Which of 15 crystals that contain nitrogen has a minimum direct gap of 1.349 eV, within 0.100 eV? We calculate the minimum direct gap one candidate at a time with HSE06@PBE in GPAW. The crystal structures used here had been relaxed beforehand with PBE. The following table gives the known mean atomic mass of each candidate.

```
candidate        mean atomic mass (u)
Si5PbN8 (R-3m)                     33
YAl4BN6 (P3m1)                     24
Al5InN6 (Cm)                       28
Al2B2PN3 (Cm)                      19
AlIn2AsN4 (Pm)                     48
TaNb3N4 (Pmm2)                     64
GaIn2BN4 (Pm)                      46
AlBN2 (P-4m2)                      16
Y3Si6N11 (P4bm)                    29
Li6I3N (I4/m)                      44
GaAl3N4 (Pm)                       26
Zr3Si3N8 (P-6)                     34
Zr3Ge3N8 (Imm2)                    43
AlB5N6 (R3)                        14
Sr2NCl (R-3m)                      56
```

Earlier results for crystals that contain nitrogen show that those with a higher mean atomic mass mostly have a smaller minimum direct gap, which helps choose where to look next. To start, we calculate AlIn2AsN4 and get 1.192 eV. That is too low, so a crystal with a lower mean atomic mass is next: GaIn2BN4, whose mean atomic mass is 46 u. It gives 1.383 eV. That matches the target of 1.349 eV, and the search ends after two runs.